We're looking among 9 crystals that contain iridium for one with a Fermi velocity of 6.29 ×10⁵ m/s, to within 0.10 ×10⁵ m/s. We work through them one by one, using PBE in FLEUR MaX-R8.1.

For guidance, this is the known mean atomic mass of each candidate:

```
candidate  structure  mean atomic mass (u)
LiIn2Ir      Heusler                107.20
CuAgIrRu        P3m1                116.18
IrMo            R-3m                144.09
AlCoAgIr       F-43m                 96.50
NiCu2Ir         Pmm2                 94.50
AlAgPtIr        P4mm                130.54
TiCu2Ir        F-43m                 91.79
TiAlCoIr        Pmmm                 81.50
Al2CoIr       P4/mmm                 76.28
```

For crystals that contain iridium, a higher mean atomic mass has mostly gone with a higher Fermi velocity in earlier results, so that's a useful guide here.

First up is AlCoAgIr: 2.65 ×10⁵ m/s. Too low. Next is IrMo, whose mean atomic mass is higher at 144.09 u, and it gives 6.22 ×10⁵ m/s. That's within the tolerance of the target, so we have found our crystal.